Runs with PBE in Quantum ESPRESSO were made to find the share of Ba replaced by Sr at which BaO (rock salt) had a density of 5.819 g/cm³, within 0.050 g/cm³. Only the settings 0, 25, 50, 75 and 100 % were available for the runs.

The search began at 50 %, which gave 5.368 g/cm³. The value was below the target. Since one run gave no direction, a second run followed at 25 %, giving 5.596 g/cm³. A linear estimate from the last two runs put the target at about 1 %, so the next run was made at the nearest available setting, 0 %. It gave 5.822 g/cm³. The run at 0 % gave 5.822 g/cm³, which met the target of 5.819 g/cm³. The search took three runs.